Here I looked for the thickness of a film with (111) faces that gives Na2S (antifluorite) a minimum direct gap of 3.080 eV, allowing a deviation of 0.010 eV. All runs used HSE03 in VASP. The crystal structures themselves had been relaxed beforehand with a different method, r2SCAN. Keep in mind that we can only run the calculations at 3.8, 7.5, 11.3 and 15.1 Å, so the answer has to be one of those settings.

A first run at 3.8 Å gives 2.950 eV. Starting at an extreme setting has a useful consequence here: the value was too low, so every remaining candidate lies on the same side. The next run used 7.5 Å and returned 3.074 eV. Since this is within the tolerance, the search is finished, with two runs in total.